Crystals that contain copper: screening by formation energy

This section searches 8 crystals that contain copper for one whose formation energy is -2.36 eV/atom, within 0.05 eV/atom. Each candidate is calculated separately with PBEsol in VASP.

The candidates and their mean nearest-neighbour distances, taken from earlier calculations, are as follows.

```json
[
  {"candidate": "CoCu2Pt", "structure": "Pmmm", "mean nearest-neighbour distance (Å)": 2.51},
  {"candidate": "Al2CuRu", "structure": "Cmmm", "mean nearest-neighbour distance (Å)": 2.55},
  {"candidate": "Al2CuO4", "structure": "spinel", "mean nearest-neighbour distance (Å)": 1.92},
  {"candidate": "ScCuTeO", "structure": "Pmm2", "mean nearest-neighbour distance (Å)": 2.18},
  {"candidate": "GaCu2AgTe4", "structure": "I-42m", "mean nearest-neighbour distance (Å)": 2.56},
  {"candidate": "AlCoNiCu", "structure": "I-4m2", "mean nearest-neighbour distance (Å)": 2.50},
  {"candidate": "AlCu3", "structure": "I4/mmm", "mean nearest-neighbour distance (Å)": 2.55},
  {"candidate": "NbCu3Se4", "structure": "I-42m", "mean nearest-neighbour distance (Å)": 2.39}
]
```

Earlier results for crystals that contain copper show that a larger mean nearest-neighbour distance mostly goes with a higher formation energy. This tendency guided the choice of candidates.

The search begins with ScCuTeO, which gives -1.42 eV/atom. To lower the result, a candidate with a smaller mean nearest-neighbour distance is selected: Al2CuO4 (1.92 Å), giving -2.36 eV/atom. Its value lies within the tolerance, and it is thus the crystal sought.